We seek, among 8 crystals of space group P2/m that contain palladium, a crystal with a maximum atomic spin moment of 0.79 μB to within 0.09 μB. Each candidate is calculated in turn with PBEsol, using Quantum ESPRESSO 7.5.

Previous calculations have already established the volume per atom of the candidates, and these values are listed here.

<table>
<tr><th>candidate</th><th>volume per atom (Å³)</th></tr>
<tr><td>Ni7Pd</td><td>11.00</td></tr>
<tr><td>FeCoNiPd</td><td>11.85</td></tr>
<tr><td>Ni2PdPt</td><td>12.85</td></tr>
<tr><td>FeNiPd2</td><td>13.03</td></tr>
<tr><td>CoPd2Pt</td><td>13.85</td></tr>
<tr><td>CoNiPdPt</td><td>12.90</td></tr>
<tr><td>CoNiPd2</td><td>12.78</td></tr>
<tr><td>FeCoPd2</td><td>13.04</td></tr>
</table>

The candidates are chosen with a rule drawn from earlier results for crystals of space group P2/m that contain palladium, in which those with a larger volume per atom have mostly shown a larger maximum atomic spin moment.

We begin with CoPd2Pt, for which the calculation gives 2.11 μB.

This is too high, so a crystal with a smaller volume per atom comes next: CoNiPd2, whose volume per atom is 12.78 Å³. It gives 2.03 μB.

To bring the result down, a crystal with a smaller volume per atom is chosen, namely FeCoNiPd at 11.85 Å³, and it yields 2.86 μB.

The result for FeCoNiPd departs from the target, against the rule of thumb, which makes clear that the volume per atom is not all that counts. The search proceeds nonetheless. Being too high, this points towards a smaller volume per atom. The candidate Ni7Pd, with a volume per atom of 11.00 Å³, gives 0.74 μB.

The value lies within the tolerance, so this is the crystal the search was meant to find.